The question was which of 13 films with (001) faces had a surface energy of 0.703 J/m², within 0.050 J/m². I calculated the surface energy for one candidate at a time with MACE-MPA-0+D3(BJ) in MACE 0.3.16.

Earlier calculations had given the mean nearest-neighbour distance for every candidate, listed below.

```
candidate    crystal structure    film  mean nearest-neighbour distance (Å)
TiO2(001)             I4_1/amd   7.2 Å                               1.9397
ZrTiO4(001)               C2/m  13.0 Å                               1.9184
TaInO4(001)               P2/c  10.3 Å                               1.9559
GeN2(001)                 Pa-3   9.4 Å                               1.6346
CoSi(001)                P2_13  11.0 Å                               2.2889
KCl(001)             rock salt  18.7 Å                               3.1380
PtSnS(001)               P2_13   6.1 Å                               2.4232
InSe(001)                 Pnnm   6.2 Å                               2.5934
GeSnO4(001)             P2_1/c   7.7 Å                               1.8907
AgCl(001)            rock salt  11.2 Å                               2.7595
HfTiO4(001)               P2/c   5.1 Å                               1.9416
CaO(001)             rock salt  14.2 Å                               2.3706
MgS(001)             rock salt   7.8 Å                               2.5260
```

In earlier results for films with (001) faces, the surface energy was mostly lower when the mean nearest-neighbour distance was larger, which I used to pick the next candidate.

The search began with AgCl(001), for which I got 0.363 J/m².

The result was below the target, so the next candidate needed a smaller mean nearest-neighbour distance. I chose InSe(001) (2.5934 Å), which gave 0.645 J/m².

Joining the last two results with a straight line gave about 2.5592 Å for the mean nearest-neighbour distance needed. I picked MgS(001) (2.5260 Å), the nearest one left, and got 0.716 J/m².

MgS(001) met the target with 0.716 J/m², after three runs.